Adjustment of strain along [001] under uniaxial stress to obtain a given transverse strain in BiSBr (Pnma)

The search described here concerns the strain along [001] under uniaxial stress at which the transverse strain of BiSBr (Pnma) attains 0.8 %, allowing a deviation of 0.1 %. It relies on calculations with PBE+D3(BJ), run in GPAW. Results can be obtained at -2.4, -1.2, +1.2 and +2.4 %, and at no other settings.

An initial calculation at −1.2 % yields 0.4 %.

It is known that a crystal that is stretched in one direction usually shrinks across it. As the value at this stage is too low, the search proceeds to −2.4 %, which gives 0.8 %. This agrees with the target within the tolerance, so no further calculation is required.